For Se (P3_221), we look for the biaxial strain in the (10-10) plane at which the density comes to 5.46 g/cm³, allowing a deviation of 0.01 g/cm³. Each run uses vdW-DF-cx in VASP 6.6.1. Calculations are available only at the following settings: -3.6, -2.4, -1.2 and 0 %.

The first run, at −3.6 %, gives 5.51 g/cm³. Physics tells us that stretching a crystal usually lowers its density. With the current value too high, the search moves to −2.4 %, which gives 5.49 g/cm³. Still short of the target, so we continue to −1.2 %, which gives 5.45 g/cm³. That value lies close enough to the target of 5.46 g/cm³, and the search stops after three runs. An interpolated estimate for exactly 5.46 g/cm³ is about −1.50 %.